# Screening crystals of space group Cmmm for a target volume per atom

Among 14 crystals of space group Cmmm, one with a volume per atom of 15.7 Å³, within 0.4 Å³, was sought. Candidates were calculated one after another with PBEsol, using Quantum ESPRESSO.

The candidates are listed below with their known mean atomic mass.

| candidate | mean atomic mass (u) |
|---|---|
| Si3SnO8 | 27.58 |
| BaTi3Pb2O9 | 55.95 |
| NbRu | 96.99 |
| Ti3SiO8 | 24.97 |
| CoNiPt2 | 126.95 |
| ZrHfNi4Si4 | 61.68 |
| TiSi3O8 | 21.68 |
| ZrHf2NbN4 | 74.64 |
| Ba2SrTi3O9 | 43.32 |
| TiNbS4 | 44.84 |
| MgSn3 | 95.11 |
| MnNiF4 | 31.60 |
| Mg3CdF8 | 28.11 |
| TaV | 115.95 |

In earlier results for crystals of space group Cmmm, those with a higher mean atomic mass tended to have a larger volume per atom. Candidates were chosen with this in mind.

The calculation for TiSi3O8, the starting candidate, gave 8.5 Å³. A candidate with a higher mean atomic mass was needed because the result was too low. ZrHf2NbN4, with 74.64 u, gave 11.2 Å³. The value lay below the target, so TaV, with a higher mean atomic mass (115.95 u), followed. It gave 15.5 Å³. The search ended here, since this was the crystal that had been sought.